### Screening crystals of four elements for a target effective electron mass

Here the question is which of 12 crystals of four elements reaches an effective electron mass of 0.62 mₑ, give or take 0.04 mₑ. The effective electron mass is computed for one candidate at a time, with PBE in Quantum ESPRESSO.

For each candidate, the minimum direct gap is available from earlier calculations:

| candidate | structure | minimum direct gap (eV) |
|---|---|---|
| Cs3SbAsBr9 | P3m1 | 2.0 |
| Sc4InB2N7 | Cm | 0.9 |
| K6IBrO2 | P4/mmm | 1.0 |
| Ta4AgBiO12 | P-1 | 2.6 |
| SrCa2Zr3O9 | P4/mmm | 3.6 |
| La2LuYO6 | Cm | 4.1 |
| Sr2TaGaO6 | I4/m | 4.1 |
| MgZnGe2O6 | R3 | 1.9 |
| La2YScO6 | P-3m1 | 2.2 |
| Ga2InBiO6 | R3 | 2.5 |
| Zn2WMoO8 | I-4 | 3.0 |
| LiMg6GaO8 | P4/mmm | 2.9 |

For crystals of four elements, earlier results suggest that the effective electron mass is mostly larger where the minimum direct gap is larger. We use this as a guide.

1. Starting with K6IBrO2, we obtain 0.34 mₑ.
2. The result is too low. Going to a larger minimum direct gap leads us to MgZnGe2O6 (minimum direct gap 1.9 eV), with a result of 0.27 mₑ.
3. This goes against the rule: MgZnGe2O6 is further from the target, not closer. The minimum direct gap evidently does not decide everything, and the search goes on. Because the last result is too low, the next choice is La2YScO6, a crystal with a larger minimum direct gap (2.2 eV). It gives 0.52 mₑ.
4. From a straight line through the two most recent results, the target corresponds to a minimum direct gap of about 2.3 eV. The closest remaining crystal is Ga2InBiO6 (2.5 eV), with a result of 0.63 mₑ.

The result is within the tolerance, so this is the crystal we were looking for.